# A target formation energy among crystals of space group P4/mmm

Among 12 crystals of space group P4/mmm, a crystal with a formation energy of -2.46 eV/atom within 0.10 eV/atom is sought. The formation energy is calculated for one candidate at a time, with PBE in CP2K.

The table below lists the mean nearest-neighbour distance of each candidate, taken from earlier calculations.

| candidate | mean nearest-neighbour distance (Å) |
|---|---|
| NbAlMo2 | 2.72 |
| CaAg2IN | 2.51 |
| MnPt | 2.72 |
| SrTi2SnO6 | 2.14 |
| Li2AlPb | 2.95 |
| BaZrSeO2 | 2.45 |
| Ba2HfPbO6 | 2.28 |
| LaYTi2O6 | 2.11 |
| MgScHC | 2.15 |
| SrTiAl2O6 | 1.98 |
| K2InAuI6 | 3.17 |
| InPt5Pb | 2.85 |

Earlier results for crystals of space group P4/mmm show that those with a larger mean nearest-neighbour distance mostly have a higher formation energy. For crystals of space group P4/mmm, this is used to guide the choice.

1. A value of -0.13 eV/atom is calculated for the first candidate, Li2AlPb.
2. As the last value lies above the target, Ba2HfPbO6, with a smaller mean nearest-neighbour distance of 2.28 Å, follows. It yields -2.53 eV/atom.

This crystal is therefore the one sought, and the search ends after two runs.